**Adjusting biaxial strain in the (100) plane to reach a set in-plane stress in SiGeO4 (Cmmm)**

This search looked for the biaxial strain in the (100) plane that brought the in-plane stress of SiGeO4 (Cmmm) to -15.125 GPa, with a tolerance of 1.000 GPa, using PET-MAD-S 1.6+D3(BJ) in UPET. Only the settings -2, -1, +1 and +2 % were available for the runs.

A first calculation was made at -1 %. The result was -7.409 GPa. The run left the value too high. As more stretching needs more tensile stress, the setting was moved to -2 %, and the result was -15.634 GPa.

This was within the tolerance of the target, and the search ended after two runs. The runs, interpolated, gave about -1.94 % as the setting for exactly -15.125 GPa.